A crystal with a given density among crystals that contain caesium

We search 12 crystals that contain caesium for a density of 3.610 g/cm³, within 0.050 g/cm³. Each candidate is calculated in turn with LAK in VASP 6.6.1.

The candidates and their known mean atomic mass are listed here.

| candidate | structure | mean atomic mass (u) |
|---|---|---|
| Cs2NaYCl6 | Fm-3m | 59.04 |
| Cs12Bi3Sb | Pm-3m | 146.48 |
| CsRbPb2Br6 | P4/mmm | 111.22 |
| CsCdBr3 | cubic perovskite | 97.01 |
| CsPbBr3 | Pnma | 115.96 |
| Cs2NiF6 | Fm-3m | 48.72 |
| CsCl | CsCl type | 84.18 |
| CsPbBr3 | cubic perovskite | 115.96 |
| Cs4GePb3Br12 | Im-3m | 109.24 |
| Cs2AgSbCl6 | Fm-3m | 70.81 |
| Cs2NaLaCl6 | Fm-3m | 64.04 |
| Cs2MgCdBr6 | P-3m1 | 88.20 |

In earlier results for crystals that contain caesium, mean atomic mass and density mostly rise together. We pick candidates with this in mind.

First candidate: Cs2NaLaCl6. Result: 3.256 g/cm³.

To bring the value up, a crystal with a higher mean atomic mass is chosen. This is CsCl (84.18 u), which gives 3.956 g/cm³.

Linear estimate: a mean atomic mass of about 74.23 u. Nearest candidate left: Cs2AgSbCl6, with 70.81 u. Result: 3.742 g/cm³.

The search ends without a match. Based on the results so far and the search rule, the wanted crystal should have a mean atomic mass between 64.04 u and 70.81 u. No untried candidate falls in that range. The closest result was for Cs2AgSbCl6, at 3.742 g/cm³.